Search among 14 crystals that contain bismuth for a Fermi velocity of 13.20 ×10⁵ m/s, within 0.30 ×10⁵ m/s. Each Fermi velocity is calculated separately, with LDA in GPAW. The geometries come from an earlier relaxation with PBEsol. The table gives the mean atomic mass, known for all candidates.

```
candidate,structure,mean atomic mass (u)
Ni2BiAs,P-6m2,100.32
In2BiP,P3m1,117.40
GaInBi2,P-4m2,150.63
AuBiSe2,P3m1,140.97
MgZrBi2,R-3m,133.37
InBi,CsCl type,161.90
AuBiS2,P3m1,117.52
InBi,Immm,161.90
Li2CuBi,Heusler,71.60
HfCoBi,half-Heusler,148.80
InBi,P4/nmm,161.90
PdPtBiSb,P3m1,158.06
PbBi,rock salt,208.09
GaTlBi2,P-4m2,173.02
```

In crystals that contain bismuth, the Fermi velocity is mostly higher where the mean atomic mass is higher. Earlier results show this, and we use it to choose. For In2BiP, the first candidate, the calculation gives 3.35 ×10⁵ m/s. The last result is too low. So a crystal with a higher mean atomic mass is next: PbBi, with 208.09 u. It gives 13.04 ×10⁵ m/s. This crystal matches the target 13.20 ×10⁵ m/s. The search stops after two runs.